The task is to find the biaxial strain in the (0001) plane that brings the mean nearest-neighbour distance of TaMoS4 (P-6m2) to 2.4169 Å. A deviation of up to 0.0010 Å is accepted. We use PBE+D3(BJ) in GPAW. Only the settings -3.6, -2.4, -1.2 and 0 % are available for runs.

The search begins at 0 %, with a result of 2.4340 Å. A value that is too high calls for a change of setting. Since stretching a crystal usually moves its atoms apart, the change went toward -1.2 %. This gave 2.4254 Å. A linear estimate from the last two runs points to about -2.4 %. We run the closest setting, -2.4 %, and get 2.4175 Å. This matches the target within the tolerance, so the search ends after three runs.